The band gap of Sr2ZrHfO6 (Fm-3m) depends on the pressure. Using PBEsol in FLEUR MaX-R8.1, we search for the setting that brings it to 3.587 eV, within 0.007 eV. Only the settings 0, 5, 10 and 15 GPa can be used in the calculations.

Starting at 0 GPa, the value comes out as 3.495 eV. An extreme setting was tried first. Its result falls short of the target, which leaves settings on one side only. Next: 5 GPa, with 3.548 eV.

A straight line through the last two runs reaches the target at about 8.7 GPa. The nearest available setting is 10 GPa, which gives 3.590 eV. The result falls within the tolerance, and the search stops after three runs.

The following table records each of the preceding runs, arranged in the order in which they were made.

| pressure (GPa) | band gap (eV) |
|---|---|
| 0 | 3.495 |
| 5 | 3.548 |
| 10 | 3.590 |